Search over biaxial strain in the (001) plane for a chosen maximum zone-centre phonon frequency without LO shift in C (diamond)

Runs with PBEsol in Quantum ESPRESSO 7.5 are used to find the biaxial strain in the (001) plane at which C (diamond) has a maximum zone-centre phonon frequency without LO shift of 1291 cm⁻¹, to within 4 cm⁻¹. Calculations are available only at the following settings: -2, -1, 0, +1 and +2 %.

The first run, at 0 %, gives 1309 cm⁻¹.

This is too high, and one run does not show which way to move, so a second run is made at −1 %. It gives 1335 cm⁻¹.

Drawing a straight line through the last two results gives about +0.7 % for the target. The run is made at +1 %, the nearest available setting, and yields 1293 cm⁻¹.

As this falls within the tolerance, the search is complete.

For reference, the runs described above are tabulated here in the order in which they were performed.

| strain (%) | max. phonon at Γ, no LO shift (cm⁻¹) |
|---|---|
| 0 | 1309 |
| −1 | 1335 |
| 1 | 1293 |